The task: among 11 crystals of three elements, find one with a Debye temperature of 281.3 K, within 20.0 K. Each candidate takes a SevenNet-l3i5 calculation in SevenNet, run one after another.

Here is the volume per atom of each candidate, as found in earlier calculations.

| candidate | structure | volume per atom (Å³) |
|---|---|---|
| TaCuIr2 | P4/mmm | 14.8 |
| Ca4ZnO5 | R-3m | 13.3 |
| Ag7AuSn | Imm2 | 18.7 |
| YNbO4 | Imm2 | 22.6 |
| Ag3Au5Sn8 | C2/m | 23.8 |
| Na2TeO4 | Fddd | 16.2 |
| TiNbC | P3m1 | 13.8 |
| LaAl2B | P6_222 | 18.6 |
| Li8GeO6 | R-3 | 8.4 |
| Mg3CdO4 | Pm-3m | 11.0 |
| HfSi5Ge6 | C2 | 22.7 |

We can use a trend from earlier results: in crystals of three elements, a larger volume per atom usually comes with a lower Debye temperature.

First comes Na2TeO4: 252.4 K. That is too low, so the next crystal should have a smaller volume per atom: TaCuIr2, with 14.8 Å³. It gives 286.4 K. The answer is TaCuIr2, with 286.4 K.